Finding the strain along a shortest lattice vector under uniaxial stress that gives SnO (single layer) a chosen band gap

The strain along a shortest lattice vector under uniaxial stress is varied until the band gap of SnO (single layer), calculated with PBE in VASP, lies within 0.005 eV of 2.976 eV. The choice is limited to 0, +1.2, +2.4 and +4.8 %, since runs are possible only there.

Starting at 0 %, the value is 3.003 eV. At the first setting, which lies at one end of those available, the value is too high. It follows that the next candidate is +1.2 %. This run gives 2.995 eV. Through the last two results, a straight line meets the target at about +4.1 %, so the next run is at +4.8 %. It gives 2.908 eV. By a straight line through the last two points the target lies at about +2.0 %. The run at +2.4 %, nearest to it, gives 2.974 eV. That is close enough to 2.976 eV. The search needed four runs in all.